Screening crystals of space group I4/mcm for a target volume per atom

Among 8 crystals of space group I4/mcm, one with a volume per atom of 18.94 Å³, within 0.50 Å³, is sought. The volume per atom is obtained with PBE in VASP, one candidate per run. The following table gives the known mean atomic mass of each candidate.

```
candidate  mean atomic mass (u)
AlInO3                     38.0
BaPdF4                     53.3
ZnCoGe4                    69.1
Lu5Ni2Bi                  150.2
MnCr4B2As                  44.9
GaTe                       98.7
BaHo2FeS5                  75.9
Lu5Ni2Sb                  139.2
```

In earlier results for crystals of space group I4/mcm, the mean atomic mass and the volume per atom mostly rise together: a higher mean atomic mass comes with a larger volume per atom. This is used to select candidates. The search starts with GaTe, which gives 28.63 Å³. The result is too high, so the next candidate has a lower mean atomic mass: MnCr4B2As, at 44.9 u. It gives 10.42 Å³. On a linear estimate, the target corresponds to a mean atomic mass of about 70.1 u. Among the candidates not yet tried, ZnCoGe4 is closest with 69.1 u. Its result is 16.31 Å³. Fitting a straight line to the last two points gives a target mean atomic mass near 79.9 u. BaHo2FeS5, with 75.9 u, is the nearest candidate left and gives 21.78 Å³. Result of the search: no match. To meet the target of 18.94 Å³, the wanted crystal should have a mean atomic mass between 69.1 u and 75.9 u, judging from the computed values and the rule used to choose candidates. No untried candidate lies in this range. The best result was 16.31 Å³, for ZnCoGe4.